This report tracks a search: we vary the pressure for YGaN2 (P-4m2) until its density reaches 5.28 g/cm³ within 0.01 g/cm³, calculating with rSCAN in GPAW 26.7.0. At present the workflow accepts just the settings 0, 2.5, 5 and 7.5 GPa.

Our first run uses 7.5 GPa and returns 5.53 g/cm³. The last run leaves the value too high. It is known that pressure raises the density. Accordingly, the next run takes 2.5 GPa, giving 5.37 g/cm³. By a linear estimate, the target lies at about -0.3 GPa. The run at 0 GPa, the nearest available setting, gives 5.28 g/cm³. The result matches 5.28 g/cm³ within the tolerance, and the search stops after three runs.